At which biaxial strain in the (110) plane does the mean nearest-neighbour distance of HfC (rock salt) come to 2.2914 Å, within 0.0010 Å? This is determined here by calculations with PBEsol, carried out in VASP. Only the settings -1, -0.5, 0, +0.5 and +1 % were available for the runs.

The search begins at 0 %, with a result of 2.3026 Å. At this point the result is too high. It is known that stretching a crystal usually moves its atoms apart. This points the search toward −1 %, where the value is 2.2795 Å. A linear estimate from the last two results places the target near −0.48 %, so the next run is at −0.5 %, the closest available setting. It yields 2.2911 Å. At −0.5 %, the calculation gives 2.2911 Å, which meets the target of 2.2914 Å. In total, three runs were needed.

The table below lists all runs described above, in the order in which they were made.

\begin{tabular}{lr}
\hline
strain (\%) & mean nearest-neighbour distance (Å) \\
\hline
0 & 2.3026 \\
-1 & 2.2795 \\
-0.5 & 2.2911 \\
\hline
\end{tabular}